We look for a crystal with a formation energy of -0.4997 eV/atom, within 0.0500 eV/atom, among 13 crystals of space group Pnma. Candidates are calculated one at a time with PET-OMat-S, using UPET 0.3.1. The following table gives the mean nearest-neighbour distance of the candidates, based on earlier calculations.

| candidate | mean nearest-neighbour distance (Å) |
|---|---|
| ThP2 | 2.74 |
| PtSi | 2.43 |
| MgH2 | 2.00 |
| CrP | 2.31 |
| Ca2Ge | 3.05 |
| ZnSbS | 2.49 |
| ScCoSi | 2.46 |
| YPt | 2.89 |
| MnNiP | 2.24 |
| BaZrS3 | 2.68 |
| SrCaGe | 3.14 |
| NiAgP | 2.43 |
| ThPd | 3.01 |

Earlier results for crystals of space group Pnma show that those with a larger mean nearest-neighbour distance mostly have a lower formation energy. This guides the choice of candidates.

1. Starting with ScCoSi, the calculated formation energy is -0.8407 eV/atom.
2. The result is below the target. We therefore move to a crystal with a smaller mean nearest-neighbour distance, namely MnNiP (2.24 Å), which gives -0.5843 eV/atom.
3. Since the value is too low, the next choice is MgH2, with a smaller mean nearest-neighbour distance of 2.00 Å. The result is -0.1081 eV/atom.

After three runs, the search ends without a match. The results so far, together with the rule that guided the search, place the wanted crystal at a mean nearest-neighbour distance between 2.00 Å and 2.24 Å. None of the remaining candidates falls in that range. The closest result was that of MnNiP, at -0.5843 eV/atom.